**A screen of crystals of four elements by maximum zone-centre phonon frequency without LO shift**

Using PET-OMat-S in UPET, we calculate the maximum zone-centre phonon frequency without LO shift of 11 crystals of four elements one by one until one reaches 355 cm⁻¹, within 20 cm⁻¹. Previous calculations provide the volume per atom of each candidate. They are listed in the table below.

| candidate | structure | volume per atom (Å³) |
|---|---|---|
| Hf2VCN2 | Imm2 | 11.09 |
| K2InCoF6 | Fm-3m | 16.29 |
| TiGa3In2Sb6 | Pmm2 | 32.55 |
| Cr4AlGeC2 | P-6m2 | 11.17 |
| YScMn2O6 | P-3m1 | 12.22 |
| TaV2WC4 | C2/m | 10.00 |
| NbMo2CN2 | P-6m2 | 10.55 |
| Mg3Zn3Cd2Te8 | Cmm2 | 33.03 |
| La2AlCoO6 | P4/mmm | 11.09 |
| CaLi3MnAs3 | R-3 | 19.77 |
| LiCoSeO | R3m | 12.62 |

For crystals of four elements, previous results suggest a simple guide: where the volume per atom is larger, the maximum zone-centre phonon frequency without LO shift is mostly lower. The candidates are picked with this in mind.

The first candidate is K2InCoF6, with a maximum zone-centre phonon frequency without LO shift of 413 cm⁻¹. That is too high, so the next candidate has a larger volume per atom: CaLi3MnAs3, with 19.77 Å³. It gives 365 cm⁻¹. With this result the search is complete, and this is the crystal that was looked for.